In this exercise we ask at which pressure the volume per atom of K2CuAs (Cmcm) reaches 24.698 Å³, within 0.200 Å³. We answer the question with PBE calculations in VASP. Only 0, 1.5, 3 and 4.5 GPa are available as settings for the runs, and any answer must be chosen from among them.

The first calculation, at 3 GPa, yields 25.759 Å³. Our current result is too high, and we know that pressure lowers the volume per atom. This tells us which side of the range to search, and the next run, with 4.5 GPa, gives 24.724 Å³. This lies within the tolerance of the target, so the search ends here.